The goal here is to find the strain along [11-20] under uniaxial stress at which MgAl2C2 (P-3m1) has a volume per atom of 11.32 Å³, within 0.01 Å³. We answer this with PBEsol, using VASP. Calculations are available at -3, -2, -1 and 0 % and at no other settings.

We start at 0 %. This gives 11.39 Å³. We know that stretching a crystal usually gives it more volume. With the current value too high, this points to -1 % as the next setting, which gives 11.34 Å³. The value moved toward the target, though not far enough. So we continue to -2 %, which gives 11.28 Å³. No available setting meets the tolerance. The neighbouring settings -2 % and -1 % give results on either side of 11.32 Å³, and of these -1 % comes closest with 11.34 Å³. Interpolating linearly between them, the target would be reached at about -1.3 %.